Let's find the biaxial strain in the (0001) plane at which the density of Zn3CdSeS3 (R3m) hits 4.540 g/cm³, within 0.008 g/cm³. We use LAMMPS 22 Jul 2025 with Stillinger-Weber for each run. The list of possible settings is short: 0, +1, +2 and +3 %. Nothing outside that list can be run.

Starting at +3 %, we get 4.431 g/cm³.

The value so far is too low. We know that stretching a crystal usually lowers its density, so the next setting should be on the side this points to. That is +1 %, and it gives 4.540 g/cm³.

This result is close enough to the target of 4.540 g/cm³, which ends the search.